Aim: a crystal among 12 crystals that contain antimony with a maximum zone-centre phonon frequency without LO shift of 316.6 cm⁻¹, within 10.0 cm⁻¹. Method: PBEsol in VASP 6.6.1, one candidate at a time.

Before starting, I collect the known mean nearest-neighbour distance of each candidate from earlier calculations in a table.

```
candidate    structure  mean nearest-neighbour distance (Å)
In6SbAs5          P3m1                                2.648
Mg6SbPN2        P4/mmm                                2.282
SrCaSbI           Pmmm                                3.168
Li3SbO4         I4/mmm                                2.013
Ca4Sb2O         I4/mmm                                2.658
Ga3SbP4          I-42m                                2.389
Al2SbAsP2         P3m1                                2.440
BaMg2Sb2         P-3m1                                3.007
AlGa3In2Sb6       P3m1                                2.687
Ga2SbP           I-42d                                2.437
Ga4Sb3As         I-42m                                2.540
ZnSnSb2          I-42d                                2.676
```

For crystals that contain antimony, earlier results show the mean nearest-neighbour distance and the maximum zone-centre phonon frequency without LO shift mostly moving in opposite directions: a larger mean nearest-neighbour distance, a lower maximum zone-centre phonon frequency without LO shift. I choose the candidates with this in mind.

I begin with Li3SbO4 and obtain a maximum zone-centre phonon frequency without LO shift of 702.4 cm⁻¹. The value is above the target. I move to AlGa3In2Sb6, whose mean nearest-neighbour distance is larger (2.687 Å), and obtain 314.7 cm⁻¹. With this crystal the target is met, and I end the search after two runs.